For Zn6WO8 (Fm-3m), the pressure is adjusted until the mean nearest-neighbour distance comes to 2.064 Å, within 0.001 Å. The mean nearest-neighbour distance is calculated with PET-OMAD-S in UPET. Runs are available only at 0, 2, 4, 6 and 8 GPa.

The first run, at 2 GPa, gives 2.078 Å. So far the result is too high. Because pressure usually brings the atoms closer together, the search moved to 6 GPa. That run gave 2.068 Å. A straight line through the last two results meets the target near 7.6 GPa. The run at 8 GPa gives 2.063 Å. This is within the tolerance of the target, so the search stops.